## Setting strain along [111] under uniaxial stress to reach a chosen mean nearest-neighbour distance in Ba2ZrSnO6 (Fm-3m)

At which strain along [111] under uniaxial stress does the mean nearest-neighbour distance of Ba2ZrSnO6 (Fm-3m) reach 2.2680 Å, within 0.0006 Å? This is determined here through PBE calculations in Quantum ESPRESSO. Results can be obtained at -1.5, -0.75, 0, +0.75 and +1.5 %. Intermediate or additional settings are not available.

The first run, at +1.5 %, gives 2.2758 Å.
At this stage the result is too high. It is known that stretching a crystal usually moves its atoms apart. The search therefore moves to +0.75 %, where the value is 2.2745 Å.
The last step went in the right direction but not far enough, so 0 % is tried next. It gives 2.2734 Å.
Because the previous step fell short, the search proceeds further, to −1.5 %. The value obtained is 2.2633 Å.
The straight line through the previous two results meets the target at about −0.80 %. Taking the nearest available setting, −0.75 %, the value obtained is 2.2683 Å.
The value is sufficiently close to the target of 2.2680 Å, and the search is complete after five runs.